**Which of the crystals that contain zinc has the elastic constant C13 we want?**

Which of 11 crystals that contain zinc has an elastic constant C13 of 127 GPa, within 3 GPa? I calculate the elastic constant C13 with SevenNet-l3i5 in SevenNet, one candidate at a time. For each candidate, the volume per atom is known from earlier work, and I collect the values in the following table.

| candidate | volume per atom (Å³) |
|---|---|
| ZnPbSb4O12 (P-31m) | 13.70 |
| MgZn2CdSe4 (P3m1) | 26.11 |
| ZnCu2SiO4 (P-3m1) | 10.94 |
| ZnCd2Te3 (I-4m2) | 34.02 |
| ZnCd2HgTe4 (P3m1) | 34.87 |
| Mn2ZnCdO4 (P4/mmm) | 11.82 |
| CaZn2Ga2 (P4/nmm) | 19.48 |
| ZrZnP (P-62m) | 16.52 |
| CaZnCdO3 (P3m1) | 15.78 |
| SrZn2Ga2 (P4/nmm) | 20.93 |
| ZnAlCu12Bi2 (P-6m2) | 14.44 |

In earlier results for crystals that contain zinc, the volume per atom and the elastic constant C13 mostly move in opposite directions: a larger volume per atom usually means a lower elastic constant C13. I let this guide the search.

For ZnCd2Te3, the first candidate, I get an elastic constant C13 of 32 GPa. I need a higher value, so I go to a crystal with a smaller volume per atom. For Mn2ZnCdO4, with 11.82 Å³, I get 128 GPa. This is the crystal I was after, which ends the search.